## Searching crystals that contain calcium for a target mean nearest-neighbour distance

Using VASP at the PBEsol level, we looked for a crystal among 13 crystals that contain calcium whose mean nearest-neighbour distance is 2.5840 Å, within 0.0400 Å, one calculation at a time.

The mean atomic mass is already known for each candidate:

```
candidate           mean atomic mass (u)
CaZrF6 (Fm-3m)                      30.7
CaRu2PbO6 (I-42m)                   54.5
Ca2Ge3Pb3 (P-4m2)                  115.0
SrCaTiMnO6 (Pmmm)                   32.6
Ca4SbAsSe (P3m1)                    62.3
Ca3VAs2C (P-6m2)                    47.6
CaSiAs2 (I-42d)                     54.5
CaIF (P4/nmm)                       62.0
Ca2In3As3 (P4mm)                    81.2
CaLi2MgAsPO8 (P3)                   22.3
CaZrGa2O6 (R32)                     36.7
Ca2TaRuO6 (P4/mmm)                  45.8
CaGeO3 (R-3)                        32.1
```

Among earlier results for crystals that contain calcium, those with a higher mean atomic mass mostly have a larger mean nearest-neighbour distance, which guides the choice here.

For SrCaTiMnO6, the first candidate, the mean nearest-neighbour distance is 2.0434 Å. Too low. A higher mean atomic mass should help, so Ca4SbAsSe (62.3 u) comes next, giving 2.9198 Å. The last two results, taken on a straight line, point to a mean atomic mass near 50.9 u. Next is Ca3VAs2C, closest at 47.6 u. It gives 2.5629 Å. This crystal matches the target of 2.5840 Å, and the search stops.